# Search among crystals that contain gallium for a specified band gap

The question addressed here is which of 11 crystals that contain gallium reaches a band gap of 2.444 eV, with a tolerance of 0.060 eV. It is answered by calculating the band gap with rSCAN in GPAW, candidate by candidate. All structures used here were previously relaxed with r2SCAN.

The mean atomic mass of each candidate is already known and is listed below.

| candidate | mean atomic mass (u) |
|---|---|
| AlGa3Sb2P2 (Cm) | 67.70 |
| GaIn2AsP2 (P3m1) | 72.71 |
| AgGaS2 (I-42d) | 60.43 |
| Ga2InAs3 (Cm) | 79.84 |
| Ga4In2As3P3 (Cm) | 68.85 |
| SrGaSiH (P3m1) | 46.61 |
| ScAl2Ga2InN6 (Cm) | 36.44 |
| BaAlGa (P-6m2) | 78.01 |
| Al2GaIn3N6 (Cm) | 46.02 |
| GaIn2As2P (I-4m2) | 80.03 |
| AlGa (P4/mmm) | 48.35 |

For crystals that contain gallium, previous results show a tendency for the band gap to be smaller where the mean atomic mass is higher. This is used to guide the search.

GaIn2As2P is taken as the starting candidate, and its band gap is found to be 0.481 eV.

Too low. The search turns to ScAl2Ga2InN6, whose mean atomic mass of 36.44 u is lower, and finds 2.476 eV.

This crystal therefore meets the target of 2.444 eV within the tolerance and is the one sought.